# Finding the pressure at which Ti2AlAuO6 (P4/mmm) reaches a target volume per atom

We sought the pressure at which the volume per atom of Ti2AlAuO6 (P4/mmm) reaches 10.653 Å³, within 0.030 Å³, using r2SCAN calculations in the unnamed code. Only the settings 0, 3, 6, 9 and 12 GPa are accessible in the present set of runs.

Starting from 0 GPa, we obtain 10.990 Å³. At this stage the result was too high. It is known that pressure lowers the volume per atom, so 6 GPa was chosen next, giving 10.672 Å³. No further settings were tried, as this value falls within the tolerance. The search thus required two runs.